Among 12 crystals that contain ruthenium, one with a density of states near the Fermi level of 0.91 states/eV per atom, within 0.03 states/eV per atom, is sought. Calculations use PBEsol in FLEUR, one candidate per run. Before the calculations, each structure was relaxed with r2SCAN. Mean atomic mass is already known for each candidate:

| candidate | structure | mean atomic mass (u) |
|---|---|---|
| IrRu | R-3m | 146.64 |
| TiTaCo3Ru3 | P4mm | 88.60 |
| RuRe2B2 | P4/mbm | 99.02 |
| Al4CoPtRu2 | Cmmm | 70.51 |
| TaNbRu3W | P4mm | 126.82 |
| ZrRu3N4 | C2/m | 56.31 |
| Ti2RuMo | Heusler | 73.19 |
| IrRu3 | P6_3/mmc | 123.86 |
| NbCo2Ru | P4/mmm | 77.96 |
| Pt3Ru3W2 | P-6m2 | 157.02 |
| V3Ru | Cmcm | 63.47 |
| Al5Ni2Ru3 | P2/m | 55.55 |

For crystals that contain ruthenium, earlier results link a higher mean atomic mass to a higher density of states near the Fermi level in most cases. This trend guides which candidate comes next.

First run: Al5Ni2Ru3, giving 0.24 states/eV per atom. The result is below target. Next is IrRu, with a higher mean atomic mass of 146.64 u, giving 0.91 states/eV per atom. That meets the target within the tolerance. This crystal is the one sought, and the search ends here.